We sought, among 12 crystals of space group R-3m, a crystal with a minimum direct gap of 11.4 eV, within 0.4 eV. The minimum direct gap was calculated for one candidate at a time with G0W0@PBE in VASP. All calculations used structures that had been relaxed beforehand with PBEsol. The candidates and their known mean atomic mass are as follows.

| candidate | mean atomic mass (u) |
|---|---|
| YInN2 | 57.9 |
| LiHF2 | 11.5 |
| NaTaN2 | 58.0 |
| SrCaF4 | 33.9 |
| NaCu3O2 | 40.9 |
| NaHF2 | 15.5 |
| RbYS2 | 59.6 |
| YAlN2 | 36.0 |
| Pb2TeSe | 155.2 |
| KCoO2 | 32.5 |
| KAsF6 | 28.5 |
| CaPbF4 | 53.9 |

For crystals of space group R-3m, earlier calculations indicate that the minimum direct gap is mostly smaller where the mean atomic mass is higher. This relation informed the order in which candidates were examined.

We began with KAsF6, obtaining a minimum direct gap of 9.9 eV.

This is too low, so a crystal with a lower mean atomic mass was chosen next: NaHF2, with a mean atomic mass of 15.5 u. It gives 11.5 eV.

Its value matches the target of 11.4 eV within the tolerance, so this is the crystal being looked for.